**A search among crystals that contain aluminium for a given band gap**

Which of 13 crystals that contain aluminium has a band gap of 4.66 eV, within 0.20 eV? The band gap is calculated for one candidate at a time, with PBEsol in VASP.

We start from known values of the mean nearest-neighbour distance. Earlier calculations give them for all candidates, as listed below.

| candidate | structure | mean nearest-neighbour distance (Å) |
|---|---|---|
| Lu2Y3AlO9 | P31m | 2.055 |
| BaScAlB2O7 | R3 | 1.581 |
| GaAlP2 | Ima2 | 2.361 |
| NdAlAu | P6_3/mmc | 2.832 |
| NbAl2Ni4Mo | P4/mmm | 2.539 |
| Al8NiCuMo2 | P4/mmm | 2.540 |
| Al6CoNiCu4 | P2/m | 2.470 |
| AlInCdTe4 | I-4 | 2.689 |
| YScAlN3 | Cm | 2.123 |
| YSc2AlN4 | Cccm | 2.190 |
| Ti4AlSnC2 | P-6m2 | 2.305 |
| HgAl2Se4 | I-4 | 2.444 |
| LaScAlGaO6 | R3 | 1.981 |

For crystals that contain aluminium, earlier results link the mean nearest-neighbour distance and the band gap. A larger mean nearest-neighbour distance mostly means a smaller band gap. The choice of candidates follows this rule. First, YSc2AlN4 is calculated. The result is 0.30 eV. Too low. A crystal with a smaller mean nearest-neighbour distance is next. BaScAlB2O7 has 1.581 Å and gives 4.58 eV. The result is close enough to the target of 4.66 eV. This crystal is the answer, found after two runs.